We search 8 films that contain nitrogen for one with an electron affinity of 3.3 eV to within 0.1 eV, running vdW-DF2 calculations in SIESTA 5.4.2 one candidate at a time. We took structures that had already been relaxed with PBE.

Here is the band gap of each candidate, as found in earlier calculations.

```
candidate	crystal structure	film	band gap (eV)
ZnGeN2(11-20)	R3m	8.1 Å	0.38
Sc5GaN6(100)	C2/m	20.3 Å	0.30
ScInN2(010)	C2/m	6.5 Å	0.36
B2PN(11-20)	R3m	8.7 Å	0.68
MgSiN2(010)	Pna2_1	16.2 Å	3.07
Ga2PN(11-20)	P3m1	3.6 Å	2.17
MgSnN2(11-20)	P3m1	8.6 Å	0.24
BN(10-10)	wurtzite	4.4 Å	4.73
```

Among films that contain nitrogen, a larger band gap has mostly gone with a smaller electron affinity in earlier results, which helps us decide what to try.

First up is MgSnN2(11-20). Its electron affinity is 5.0 eV. Too high. We move to Ga2PN(11-20), whose band gap is larger at 2.17 eV, and get 3.4 eV. This is close enough, so the search ends with this crystal after two runs.